### Biaxial strain in the (001) plane and the volume per atom of K2SnPbO3 (C2)

This part of the data set records a search for the biaxial strain in the (001) plane that brings the volume per atom of K2SnPbO3 (C2) to 21.966 Å³, to within 0.040 Å³, using calculations with PBE+D3(BJ) in CP2K 2026.2. Runs can be carried out at -1, 0, +1 and +2 % and at no other settings.

The first run, at 0 %, gives 21.343 Å³. The result up to here was too low. Given that stretching a crystal usually gives it more volume, the appropriate next setting was +1 %, and it gave 21.651 Å³. Drawing a straight line through the two most recent results puts the target at about +2.0 %. The closest setting that can be used is +2 %, which gives 21.949 Å³. With this the search was complete, since the result is within the tolerance.